At which biaxial strain in the (100) plane does the density of LaNiBN (P4/nmm) reach 7.155 g/cm³, within 0.010 g/cm³? Calculations with PBE in VASP 6.6.1 answer this. Only the values -1.5, 0, +1.5 and +3 % can be sampled in the calculations.

The starting point is 0 %. It gives 7.047 g/cm³.

The value so far is too low. We know that stretching a crystal usually lowers its density. The next run therefore used −1.5 %. It gave 7.153 g/cm³. The result is within the tolerance, so the search stops. In total we made two runs.